## Screening crystals of four elements by minimum direct gap

This search uses HSE06@PBE in GPAW to calculate the minimum direct gap of 11 crystals of four elements, one at a time, until one comes to 5.2 eV within 0.1 eV. The structures used here had been relaxed beforehand with a different method, r2SCAN. For every candidate, the mean atomic mass is known in advance, as the table shows.

| candidate | structure | mean atomic mass (u) |
|---|---|---|
| CaLi2SiO4 | I-42m | 18.3 |
| AlGa3In2N6 | P3m1 | 45.8 |
| MgPb4Se2S3 | Cm | 110.7 |
| NaMoO3F | P2_1/m | 31.0 |
| Ba2WTeO8 | I-4 | 59.5 |
| BeCd3SeS3 | R3m | 65.2 |
| Hf2SiSnO8 | Pm | 52.6 |
| CaMoPb2O6 | Fm-3m | 64.6 |
| MgGe2SnO7 | C2 | 36.4 |
| GeSnTeS | R3m | 87.8 |
| Al3Ga2InN6 | Pm | 34.9 |

In earlier results for crystals of four elements, a smaller minimum direct gap mostly came with a higher mean atomic mass, so the mean atomic mass serves as a guide.

Candidate one is MgGe2SnO7, and it gives 4.5 eV.

The result is below the target. Moving to a lower mean atomic mass, we try NaMoO3F (31.0 u), which gives 5.1 eV.

That matches 5.2 eV closely enough, so this crystal is the one.